For Au5Sn (R32), the mean nearest-neighbour distance depends on the shear strain between [0001] and [1-100]. Using PET-OMAD-S in UPET 0.3.1, we search for the shear strain between [0001] and [1-100] that gives 2.8736 Å, within 0.0010 Å. Consider only 0, +1.5, +3 and +4.5 %, since runs at any other setting are not possible here.

We begin at 0 % and obtain 2.8890 Å. The first value is too high, and it was obtained at an end of the range. Only one direction is left. Setting +3 % gives 2.8733 Å. The result is within the tolerance of the target value, so no further run is needed. The search took two runs. An interpolation between the calculated points places an exact 2.8736 Å at roughly +2.94 %.